For WMo3Se4S4 (Pm), a mean nearest-neighbour distance of 2.436 Å is wanted, within 0.001 Å. The biaxial strain in the (001) plane that gives it is found from PBE+D3(BJ) calculations in VASP. The runs are limited to -3, -2, -1 and 0 %.

The first run is made at 0 %. It gives 2.442 Å. The present value is too high. The side to search is set by a known relation: stretching a crystal usually moves its atoms apart. Accordingly −2 % is used. It yields 2.430 Å. The last two runs are joined by a straight line. It meets the target at about −1.0 %. At −1 %, the nearest setting, 2.436 Å is found. With this, the tolerance is met after three runs. No further runs are made.